Which of the films with (10-10) faces comes closest to a target work function?

Among 15 films with (10-10) faces, one with a work function of 4.519 eV, within 0.100 eV, is to be found. Candidates are calculated one by one with PBEsol in GPAW.

The table below lists the mean nearest-neighbour distance for each candidate, taken from earlier calculations.

```
candidate        crystal structure                    film  mean nearest-neighbour distance (Å)
InCuO2(10-10)                 R-3m                   4.8 Å                               1.8809
AlGa(10-10)                   R-3m                  10.0 Å                               2.7745
Cu5Pt(10-10)                 P-3m1                   6.8 Å                               2.4737
CuAuSn2(10-10)               P-3m1                  11.0 Å                               2.6473
TaNb2N3(10-10)                 R32                   7.3 Å                               2.1289
Cs5Rb2Y7(10-10)                  –  8 Å, Rb at the surface                               3.4892
CdNiSn2(10-10)                   –  7 Å, Sn at the surface                               2.5710
Pt2Te3S(10-10)                   –  14 Å, S at the surface                               2.5826
Sc2In(10-10)              P6_3/mmc                   8.6 Å                               2.9210
CaGe2(10-10)                P6_3mc                  10.4 Å                               2.6442
FeGe(10-10)                 P6/mmm                   9.9 Å                               2.4092
ScHf2C3(10-10)               P-3m1                   5.7 Å                               2.1145
V3WC2(10-10)                     –  10 Å, W at the surface                               2.0096
TaSiC2(10-10)               P6_3mc                   8.3 Å                               1.9226
Li5Al4(10-10)                P-3m1                   3.8 Å                               2.6671
```

For films with (10-10) faces, earlier results suggest that the work function tends to be smaller when the mean nearest-neighbour distance is larger. We let this guide the search.

1. Starting with AlGa(10-10), we find a work function of 4.162 eV.
2. The value falls short, which points to a crystal with a smaller mean nearest-neighbour distance. For CdNiSn2(10-10) (mean nearest-neighbour distance 2.5710 Å) the calculation yields 4.221 eV.
3. We are below the target, so we move to FeGe(10-10), with a smaller mean nearest-neighbour distance of 2.4092 Å. Its result is 4.526 eV.

That matches the target of 4.519 eV, and the search is complete.